Using GPAW with WC, we calculate the electron affinity of 10 films with (11-20) faces that contain phosphorus, one at a time, until one reaches 4.697 eV within 0.040 eV. The geometries used here come from earlier relaxations with PBEsol. From earlier calculations, the candidates have the following values of band gap.

| candidate | crystal structure | film | band gap (eV) |
|---|---|---|---|
| Ga4AsPN2(11-20) | – | 7 Å, P at the surface | 0.7 |
| Li3AgPCl(11-20) | R3m | 10.6 Å | 1.5 |
| Al2SbP(11-20) | R3m | 8.2 Å | 0.9 |
| AlBPN(11-20) | R3m | 4.7 Å | 0.4 |
| AlIn3P4(11-20) | P3m1 | 10.2 Å | 1.5 |
| AlGaPN(11-20) | P3m1 | 5.2 Å | 1.3 |
| In3SbPN(11-20) | P3m1 | 8.1 Å | 0.2 |
| AlGaInP3(11-20) | P3m1 | 4.0 Å | 2.0 |
| Al2GaP3(11-20) | P3m1 | 9.7 Å | 0.9 |
| AlP(11-20) | wurtzite | 11.6 Å | 1.7 |

Earlier results for films with (11-20) faces that contain phosphorus show that those with a larger band gap mostly have a smaller electron affinity, which guides our choice among them.

Starting with AlP(11-20), we obtain an electron affinity of 4.042 eV. The value is too low, and Al2SbP(11-20), having a smaller band gap of 0.9 eV, is therefore examined. It gives 4.162 eV. The result is below the target. Next is AlBPN(11-20), with a smaller band gap of 0.4 eV, giving 4.723 eV. That matches the target of 4.697 eV, so this is the crystal sought.